A wanted electron affinity among films that contain palladium

Question: which of 9 films that contain palladium reaches an electron affinity of 1.7 eV, within 0.1 eV? Candidates are taken one by one and calculated with HSE06@PBE in GPAW 26.7.0. Structural relaxation was done first, with PBEsol, and the calculations here were run on the resulting structures.

Here are the band gaps of all candidates, taken from earlier calculations.

| candidate | crystal structure | film | band gap (eV) |
|---|---|---|---|
| K4PdPt(11-20) | R-3m | 5.4 Å | 1.23 |
| Li2PdO2(010) | Immm | 3.8 Å | 3.00 |
| Rb4PdPtC4(010) | C2/m | 5.3 Å | 1.46 |
| BaSrPdO3(001) | – | 13 Å, Ba at the surface | 1.88 |
| ZrPdSn(110) | half-Heusler | 4.5 Å | 0.72 |
| Sr2PdO3(001) | – | 13 Å, Sr at the surface | 2.10 |
| PdPtSe2S2(001) | P2_1/c | 11.2 Å | 0.45 |
| PdPtSe4(001) | P2_1/c | 8.9 Å | 0.88 |
| PdF4(100) | I4_1md | 6.6 Å | 1.32 |

To choose among the candidates, we use what earlier results show for films that contain palladium: a larger band gap mostly comes with a smaller electron affinity. Candidate 1 is PdPtSe2S2(001). The calculation gives 4.9 eV. Too high, so a larger band gap is wanted next. Rb4PdPtC4(010), with 1.46 eV, gives 0.7 eV. A linear estimate through the last two points gives a band gap of about 1.22 eV. The remaining crystal closest to that is K4PdPt(11-20), at 1.23 eV. It comes out at 1.7 eV. So this crystal meets the target 1.7 eV, and no further candidates need to be checked.